Using PBE in GPAW, I searched for the biaxial strain in the (0001) plane at which CsTlPb2F6 (R3) has a minimum direct gap of 3.806 eV, within 0.010 eV. My runs can be set up at -1, -0.5, 0, +0.5 and +1 % and nowhere else.

A first calculation at 0 % gives 3.911 eV. The value is too high. With a single run the direction is not yet clear, so I tried +0.5 % next, which gives 3.961 eV. A straight line through the last two runs reaches the target at about -1.05 %. The nearest setting available is -1 %, which gives 3.811 eV. This is within the tolerance, so I ended the search here.